I looked for a crystal among 12 crystals of space group R-3m whose band gap is 2.610 eV, allowing 0.100 eV either way, using r2SCAN in Quantum ESPRESSO on one candidate at a time. Before these calculations I relaxed the structures with PBE.

Each candidate is listed with its mean atomic mass, known beforehand.

| candidate | mean atomic mass (u) |
|---|---|
| La4HfTi3O14 | 50.08 |
| B6P | 13.69 |
| Mg3Zn2O5 | 28.37 |
| TaV | 115.95 |
| Ti8C5 | 34.08 |
| Cs2O | 93.94 |
| TiMo | 71.91 |
| LiCoO2 | 24.47 |
| FeCo | 57.39 |
| Ca2Cd3Si | 74.25 |
| Rb2O | 62.31 |
| K4ZnP2 | 40.53 |

The choice is guided by earlier results for crystals of space group R-3m, where a higher mean atomic mass has mostly come with a smaller band gap.

I start with Ti8C5, which gives 0.000 eV. The result is too low. Next is LiCoO2, whose mean atomic mass is lower at 24.47 u, and it gives 1.438 eV. Going by a straight line through the last two results, the target lies near a mean atomic mass of 16.64 u. The closest remaining candidate is B6P, at 13.69 u, which gives 2.658 eV. This crystal meets the target within the tolerance, and I stopped after three runs.